Goal: find the pressure at which the mean nearest-neighbour distance of Sc2SeO2 (I4/mmm) reaches 2.2530 Å, within 0.0020 Å. Calculated with WC in GPAW 26.7.0. We can compute at 0, 3, 6 and 9 GPa and at no other settings.

First calculation at 0 GPa gives 2.2682 Å. Value too high at this point. Pressure usually brings the atoms closer together, so we try 3 GPa next. The run gives 2.2527 Å. That is within the tolerance. We stop here. Between the runs, 2.2530 Å is reached at about 2.94 GPa by interpolation.